# Target density: a search across crystals that contain nitrogen

This section describes how I searched 10 crystals that contain nitrogen for a density of 18.246 g/cm³ (within 0.400 g/cm³), computing the density for each candidate in turn with PBE in VASP 6.6.1. The mean atomic mass of each candidate is already known and is listed in the following table.

<table>
<tr><th>candidate</th><th>mean atomic mass (u)</th></tr>
<tr><td>ZrTi2TaVN5 (Imm2)</td><td>48.89</td></tr>
<tr><td>GaIn3Sb3N (Pmm2)</td><td>99.18</td></tr>
<tr><td>Hf3Cr3CN5 (P3m1)</td><td>64.46</td></tr>
<tr><td>V2SiS2N2 (P-6m2)</td><td>31.73</td></tr>
<tr><td>AlWN2 (Imm2)</td><td>59.71</td></tr>
<tr><td>Re2N (P6_3/mmc)</td><td>128.81</td></tr>
<tr><td>GaIn3AsN3 (P3m1)</td><td>66.39</td></tr>
<tr><td>Hf3TaW2N6 (P-6)</td><td>97.35</td></tr>
<tr><td>Al7BN8 (Pm)</td><td>19.48</td></tr>
<tr><td>Al3Ga2InN6 (Pm)</td><td>34.94</td></tr>
</table>

For crystals that contain nitrogen, earlier calculations show that the density mostly rises with the mean atomic mass: a higher mean atomic mass usually comes with a higher density. This guided my choice. For the first candidate, AlWN2, the calculation gives 10.155 g/cm³. Because this is too low, I picked Re2N next, with a higher mean atomic mass (128.81 u). The calculation yields 18.389 g/cm³. That is within the tolerance of the target, and I stopped the search at this crystal.